The question is which of 15 crystals that contain magnesium reaches a formation energy of -2.0225 eV/atom, within 0.1000 eV/atom. We answer it by calculating one candidate after the other with r2SCAN in VASP. For each candidate, the table lists the mean nearest-neighbour distance from earlier calculations.

```
candidate        structure  mean nearest-neighbour distance (Å)
MgTiIn2O6           P4/mmm                                 2.02
Mg4SiSnO8             P3m1                                 1.86
MgCuSn        half-Heusler                                 2.67
Mg4ZnSnO6            P-3m1                                 2.14
Mg6WTeO12              R-3                                 1.95
MgZnCd2O4               Pm                                 2.03
MgZnCd2Te4              Cm                                 2.74
Mg2TeSe                R3m                                 2.63
Mg3ZnO4              Pm-3m                                 2.11
MgGeSbAs               P-4                                 2.57
Mg5Te4S                R3m                                 2.68
Mg2Ge2Te3Se3            Cm                                 2.63
Mg5Au                  R32                                 3.01
MgSb2O6           P4_2/mnm                                 1.99
Mg2ZnCdS2O2             Pm                                 2.10
```

A useful guide comes from earlier results for crystals that contain magnesium. Those with a larger mean nearest-neighbour distance mostly have a higher formation energy, so we pick candidates with this in mind. Starting with Mg2Ge2Te3Se3, we obtain -0.4282 eV/atom. Too high, then, and so the next candidate should have a smaller mean nearest-neighbour distance. We take MgSb2O6 (1.99 Å) and find -2.0302 eV/atom. This value is within the tolerance, so this crystal is the one we wanted.